## Search among crystals with the spinel structure for a target maximum zone-centre phonon frequency without LO shift

We require a crystal, from 11 crystals with the spinel structure, whose maximum zone-centre phonon frequency without LO shift is 577.2 cm⁻¹ (tolerance 10.0 cm⁻¹). Each candidate is calculated in turn with MACE at the MACE-MPA-0 level.

The following table gives the known mean atomic mass for every candidate.

| candidate | mean atomic mass (u) |
|---|---|
| TiCu2O4 | 34.1 |
| FeRh2O4 | 46.5 |
| Y2ZnSe4 | 79.9 |
| Lu2ZnS4 | 77.7 |
| Cu2SnO4 | 44.3 |
| La2CdS4 | 74.1 |
| CaMn2Se4 | 66.5 |
| MgCr2S4 | 36.6 |
| CdNi2O4 | 42.0 |
| LiTi2Te4 | 87.6 |
| CrIn2O4 | 49.4 |

Earlier results for crystals with the spinel structure show that those with a higher mean atomic mass mostly have a lower maximum zone-centre phonon frequency without LO shift. This guides the choice of candidates.

First candidate: Y2ZnSe4, giving a maximum zone-centre phonon frequency without LO shift of 214.8 cm⁻¹. The value falls short of the target. We therefore moved to TiCu2O4, whose mean atomic mass is lower at 34.1 u, and obtained 661.0 cm⁻¹. The last two results, joined by a straight line, point to a mean atomic mass of about 42.7 u. CdNi2O4, with 42.0 u, is the closest remaining candidate and gives 582.9 cm⁻¹. This crystal meets the requirement, and no further candidates need checking.